Using PBE+D3 in SIESTA 5.4.2, I searched 10 films with (11-20) faces for an electron affinity of 3.362 eV, within 0.080 eV, one calculation at a time. The structures themselves come from an earlier relaxation with PBEsol. Earlier calculations already give the band gap of each candidate, and I have collected them in the table below.

| candidate | crystal structure | film | band gap (eV) |
|---|---|---|---|
| AlGa4Sb5(11-20) | R3m | 8.7 Å | 0.67 |
| AlInCdO4(11-20) | R3m | 5.0 Å | 0.99 |
| GaInP2(11-20) | P3m1 | 8.0 Å | 1.73 |
| InAlN2(11-20) | P3m1 | 9.9 Å | 1.14 |
| AlGaO3(11-20) | R3c | 9.8 Å | 2.26 |
| GaIn2As3(11-20) | P3m1 | 4.2 Å | 1.68 |
| AlBN2(11-20) | R3m | 8.5 Å | 2.36 |
| Zn2TeSe(11-20) | R3m | 6.2 Å | 1.96 |
| GaBSbAs(11-20) | R3m | 7.7 Å | 0.66 |
| SrClF(11-20) | P6_3/mmc | 8.2 Å | 5.63 |

In earlier results for films with (11-20) faces, a larger band gap is mostly paired with a smaller electron affinity. I used that pattern to decide which candidate to try. The search opens with AlBN2(11-20), whose electron affinity turns out to be 2.608 eV. Falling short of the target, I turned to a crystal with a smaller band gap, GaIn2As3(11-20) at 1.68 eV. It gives 3.403 eV. That value is what I was looking for, so the search ends with this crystal.